The question is which of 11 crystals of three elements has a minimum optical phonon frequency within 6 cm⁻¹ of 171 cm⁻¹. r2SCAN+D4 calculations in the unnamed plane-wave code are done for one candidate at a time.

For each candidate, the bulk modulus is already known from earlier calculations and is shown in the table.

| candidate | bulk modulus (GPa) |
|---|---|
| Al3BN4 (P-43m) | 235 |
| In2SeS (P-3m1) | 27 |
| Al3BP4 (P-43m) | 105 |
| Al3BAs4 (P-43m) | 87 |
| BiSbSe3 (R3m) | 32 |
| Al4AsP3 (Amm2) | 89 |
| In3AsP2 (I-4m2) | 66 |
| In2SeS (P-6m2) | 27 |
| Rb4Br3Cl (Im-3m) | 19 |
| GaAlSb2 (Pmn2_1) | 56 |
| Ga3InAs4 (P-43m) | 70 |

For crystals of three elements, earlier results indicate that the minimum optical phonon frequency is mostly higher when the bulk modulus is higher. This rule guided the next choice.

The search begins with BiSbSe3, which gives 44 cm⁻¹. The value is below the target, and Al4AsP3, with a higher bulk modulus of 89 GPa, is tried next. It gives 92 cm⁻¹. Because the result is too low, Al3BP4 is calculated next, as its bulk modulus of 105 GPa is higher. It gives 167 cm⁻¹. With this result the search is complete: this crystal is the one required.